**A target maximum zone-centre phonon frequency without LO shift among crystals that contain palladium**

The aim is to find, among 9 crystals that contain palladium, a crystal whose maximum zone-centre phonon frequency without LO shift comes to 155 cm⁻¹ within 8 cm⁻¹. The maximum zone-centre phonon frequency without LO shift of one candidate at a time is calculated with SevenNet-0 in SevenNet 0.13.0. For every candidate, the mean atomic mass is known in advance and is listed in the following table.

| candidate | mean atomic mass (u) |
|---|---|
| PdPt7Si7Ge (Pm) | 108.8 |
| Ni3PdSi8 (Cmmm) | 42.3 |
| Co3Ni3Pd (R3m) | 65.6 |
| PdPtAsI (P3m1) | 125.8 |
| Pd2Pt3 (I4/mmm) | 159.6 |
| SrCdCuPd (F-43m) | 92.5 |
| Ni2Pd2SiGe3 (Pm) | 72.0 |
| Ni2PdPt (C2/m) | 104.7 |
| Co3PdSiGe (Pm) | 64.0 |

The choice of candidates followed a trend seen in earlier results for crystals that contain palladium, where a higher mean atomic mass mostly comes with a lower maximum zone-centre phonon frequency without LO shift.

1. A first calculation, for Ni3PdSi8, returns 328 cm⁻¹.
2. To bring the value down, the search turns to PdPt7Si7Ge, which has a higher mean atomic mass of 108.8 u. Its result is 353 cm⁻¹.
3. Contrary to the rule of thumb, PdPt7Si7Ge took the value further from the target. The mean atomic mass evidently does not decide the outcome by itself, and the search goes on. Being above the target, this calls for a higher mean atomic mass. The next candidate is therefore Pd2Pt3, whose mean atomic mass of 159.6 u leads to 158 cm⁻¹.

With this the search ended, since this crystal meets the target of 155 cm⁻¹, after three runs in total.